**Searching crystals that contain tellurium for a chosen elastic constant C11**

We have 10 crystals that contain tellurium and want one with an elastic constant C11 of 94.7 GPa, give or take 2.0 GPa. Each candidate gets its own PET-OMat-S calculation in UPET 0.3.1. Earlier work has calculated the volume per atom for all candidates. The table lists them.

```
candidate          volume per atom (Å³)
CdHg6Te4Se3 (R3m)                 34.21
NiPd5Te6 (P-3m1)                  21.44
CaMn3Te4 (P-3m1)                  25.83
Mg5TeSeS3 (R3m)                   25.89
Ge2SnTe2Se (P3m1)                 28.52
HgSnTeS (P4/mmm)                  27.68
InTlTe2 (I4/mcm)                  34.90
FePb2TeSe2 (P3m1)                 26.94
Be3HgTe2S2 (P3m1)                 21.50
TlMo6Te8 (R-3)                    26.19
```

In earlier results for crystals that contain tellurium, candidates whose volume per atom is larger mostly have an elastic constant C11 that is lower. This guides which one the search tries.

We begin with TlMo6Te8, which gives 66.1 GPa. The result falls short. The next candidate, NiPd5Te6, has a smaller volume per atom of 21.44 Å³ and yields 121.6 GPa. Too high. We turn to Mg5TeSeS3, whose volume per atom is larger at 25.89 Å³, and obtain 73.7 GPa. To raise the value, we try Be3HgTe2S2, with a volume per atom of 21.50 Å³, which is smaller. It returns 94.3 GPa. That matches the target of 94.7 GPa, and the search ends after four runs.